We determine the pressure for which the volume per atom of SrHfAl2O6 (R32) equals 10.45 Å³ within 0.01 Å³, and we do so by running RPBE calculations in VASP. The calculations are possible at 0, 1.5, 3 and 4.5 GPa and at no other setting.

The search starts at 1.5 GPa, where the result is 10.64 Å³.

The current value is too high, and pressure lowers the volume per atom. The next setting is therefore 3 GPa. It returns 10.54 Å³.

The last two runs suggest, by a straight line, that the target lies at about 4.3 GPa. We therefore run at 4.5 GPa, the closest available choice, and get 10.45 Å³.

This lies within the tolerance of the target, so the search ends after three runs.